We search 10 crystals of two elements for one with a maximum zone-centre phonon frequency without LO shift of 268 cm⁻¹, within 9 cm⁻¹. Each candidate is calculated separately with PET-OMat-S in UPET.

We already have the mean atomic mass for each crystal, listed below.

```
candidate   structure  mean atomic mass (u)
InSb           P4/mmm                118.29
Sr4Pb3          I-43d                138.87
Zn8Co5          I-43m                 62.90
Ti3Cu           Pm-3n                 51.79
Nb3Al8           C2/m                 44.96
Al2Cu       CdI2 type                 39.17
TiGa3      Cu3Au type                 64.26
TiMo        CsCl type                 71.91
NbRu           P4/mmm                 96.99
Al5Co            R-3c                 32.31
```

We use a trend from earlier results for crystals of two elements: where the mean atomic mass is higher, the maximum zone-centre phonon frequency without LO shift is mostly lower.

The search begins with Nb3Al8. The result is 343 cm⁻¹. The value is above the target. We move to a higher mean atomic mass and try TiGa3 (64.26 u), which gives 235 cm⁻¹. The linear estimate is a mean atomic mass of about 58.36 u. The closest remaining candidate is Zn8Co5, at 62.90 u, which gives 252 cm⁻¹. That falls short. A lower mean atomic mass should help, so we take Ti3Cu with 51.79 u. It yields 293 cm⁻¹. No crystal was found. The wanted mean atomic mass should fall between 51.79 u and 62.90 u, going by the results and the rule behind the search. None of the remaining candidates falls there. Zn8Co5 came closest, with 252 cm⁻¹. The target was 268 cm⁻¹.